We look for the strain along [111] under uniaxial stress at which the volume per atom of Sn (diamond) reaches 35.31 Å³ within 0.04 Å³, and answer this with r2SCAN calculations in the unnamed code. The available settings are -2, -1, 0, +1 and +2 %, and no others.

The first run, at -2 %, gives 35.02 Å³. The current result is too low. It is known that stretching a crystal usually gives it more volume. The search accordingly steps to -1 %, where the value becomes 35.20 Å³. From a linear estimate through the last two runs, the target lies at about -0.4 %. The closest setting we can use is 0 %, which gives 35.39 Å³. Neither -1 % nor 0 % gives a result within the tolerance, although the target of 35.31 Å³ lies between them and no setting exists in between. The nearest result belongs to 0 %, with 35.39 Å³, and a straight line through both results meets the target at approximately -0.4 %.